The goal is to find, among 14 crystals of three elements, one with a band gap on the k-point mesh of 2.53 eV ± 0.10 eV. Each candidate is calculated with PBE+U in VASP. Zero stands for any gap under 0.1 eV.

Previous calculations provide the formation energy of every candidate, as listed below.

| candidate | structure | formation energy (eV/atom) |
|---|---|---|
| Rb6NiO4 | P6_3mc | -1.159 |
| Ba2Fe3O5 | P2/m | -2.069 |
| Gd2Si2O7 | C2/m | -3.626 |
| EuGa10Os2 | Cmcm | -0.218 |
| V3AgO8 | P2_1/m | -2.081 |
| Ca4Fe6O13 | Fmm2 | -2.234 |
| Na5VO5 | C2/c | -2.012 |
| EuPt4Ge12 | Im-3 | -0.359 |
| EuLu2O4 | Pnma | -3.829 |
| Ba3EuF8 | P4mm | -4.119 |
| Eu2Al3Au6 | R-3c | -0.664 |
| V5Ag7O12 | C2 | -1.343 |
| Cr7SbO12 | Cm | -2.109 |
| GdFe10Si2 | Immm | -0.235 |

In earlier results for crystals of three elements, the band gap on the k-point mesh is mostly smaller where the formation energy is higher. The search relies on this within these crystals.

The first candidate is Ca4Fe6O13, with a band gap on the k-point mesh of 3.09 eV. Above the target, so the search turns to a higher formation energy. Na5VO5, at -2.012 eV/atom, yields 2.47 eV. It is the crystal that was looked for, found after two runs.